The question was at which strain along [100] under uniaxial stress the density of Ba2HfTiO6 (Pmm2) reaches 7.354 g/cm³, to within 0.007 g/cm³. I've tried to answer it with PET-OMAD-S calculations in UPET. The calculations can only be run at -2, -1, 0, +1 and +2 %.

To begin with I did a run at −1 % and got 7.335 g/cm³.

So far the value had come out too low. As stretching a crystal usually lowers its density, the sensible next step was −2 %, and that run gave 7.371 g/cm³. None of the available settings gets within the tolerance. The target of 7.354 g/cm³ sits between the results for −2 % and −1 %, adjacent settings, and the better of them is −2 % with 7.371 g/cm³. A linear interpolation suggests the target would be reached at about −1.5 %.